Finding a crystal with the required band gap among crystals of space group I4/mmm

We seek, among 10 crystals of space group I4/mmm, one with a band gap of 1.57 eV (tolerance 0.10 eV). Candidates are calculated one by one with HSE06 in VASP. Before these calculations, the structures were relaxed with PBEsol.

The table gives the known mean atomic mass of each candidate.

| candidate | mean atomic mass (u) |
|---|---|
| Sr4As2O | 73.76 |
| Bi2SO2 | 96.40 |
| Pb3SeS2 | 127.45 |
| Rb4HCl3 | 56.15 |
| Sn4PbTe5 | 132.00 |
| Sn4PbSe5 | 107.69 |
| Sn4PbS5 | 84.23 |
| Li2SiN2 | 14.00 |
| Li3AsO4 | 19.97 |
| Ba3Pb2O7 | 78.20 |

We are guided by earlier results for crystals of space group I4/mmm: where the mean atomic mass is higher, the band gap is mostly smaller. Candidate 1 is Sn4PbTe5, with a band gap of 0.20 eV. Too low, so Bi2SO2 is tried next, with its lower mean atomic mass of 96.40 u. Result: 1.51 eV. That is close enough to the target, so this crystal is the answer.